This section looks for the biaxial strain in the (001) plane that gives Li2AlGaO4 (C2/m) a band gap of 5.535 eV, allowing a tolerance of 0.010 eV. The calculations were carried out with r2SCAN in VASP. Only a fixed set of settings was available for the calculations, namely 0, +1, +2 and +3 %, so the answer has to be one of these.

Starting at +3 % gives a value of 5.446 eV. The first run used the setting at one end of the available range, and the value it gave was too low. This meant that only the settings on one side of it were left to try, so the next run used +2 %, which gave 5.539 eV. This is within the tolerance: +2 % gives 5.539 eV, so two runs were enough to reach 5.535 eV. Interpolation between the runs places exactly 5.535 eV at about +2.04 %.